We sought the biaxial strain in the (10-10) plane at which the volume per atom of ZnTe (wurtzite) reaches 28.659 Å³, within 0.070 Å³, using rev-vdW-DF2 calculations in CP2K 2026.2. Only the settings -2.4, -1.2, 0 and +1.2 % are accessible in the present set of runs.

The first run, at 0 %, gives 29.564 Å³. At this stage the result was too high. It is known that stretching a crystal usually gives it more volume, so -1.2 % was chosen next, giving 29.119 Å³.

The linear estimate from the last two runs is about -2.4 %. Choosing the nearest setting, -2.4 %, gives 28.684 Å³. Since this result is within the tolerance, no further runs were needed. In total, the search took three runs.